The target is a band gap of 6.96 eV, within 0.20 eV. There are 10 crystals of space group Pnma to choose from. Candidates are calculated one by one, using r2SCAN+rVV10 in VASP. The geometries were not relaxed in this step. They had been relaxed with PBE before.

Each candidate comes with a known mean atomic mass. The values are listed here.

```
candidate  mean atomic mass (u)
HfSO5                     41.51
Co2Ge                     63.50
PdGe                      89.53
PdSi                      67.25
CdAl2O4                   32.91
PtSi                     111.58
CoAs                      66.93
TiSO5                     22.85
LiTaO3                    47.18
BeAl2O4                   18.14
```

For crystals of space group Pnma, earlier results link two properties. When the mean atomic mass is higher, the band gap is mostly smaller. The search follows this trend.

The first candidate is CoAs. Its band gap comes out at 0.00 eV.

This lies below the target. A lower mean atomic mass should help. BeAl2O4 is taken next, with a mean atomic mass of 18.14 u. The result is 6.95 eV.

This is the crystal we were looking for.